**Adjustment of thickness of a film with (11-20) faces to obtain a prescribed ionisation energy for AlGa2As3 (P3m1)**

The thickness of a film with (11-20) faces at which the ionisation energy of AlGa2As3 (P3m1) equals 5.378 eV within 0.020 eV is sought. Calculations are carried out with PBE in GPAW. No setting other than 4.1, 6.1, 8.1 and 10.2 Å can be used in a run.

A first calculation at 8.1 Å yields 5.110 eV.

With the value too low and the direction unknown, the next run is placed at 6.1 Å, where 5.140 eV is found.

The direction of the last step was correct, but its size was too small. A further step to 4.1 Å gives 5.372 eV.

The target is thereby met within the tolerance, so no further runs are made.